This section asks which biaxial strain in the (001) plane gives ScInSiGeO7 (P1) an effective hole mass of 1.84 mₑ, within 0.01 mₑ. Each run is a PBEsol calculation in the unnamed code. We can run calculations at -2.4, -1.2, 0 and +1.2 %, and at no other settings.

At 0 %, the starting point, the result is 2.00 mₑ. The result lies above the target. To learn which way to go, we add a run at +1.2 %, which gives 2.10 mₑ. A straight line through the last two runs reaches the target at about −1.9 %. The nearest available setting is −2.4 %, which gives 1.84 mₑ. The result falls within the tolerance, which completes the search in three runs.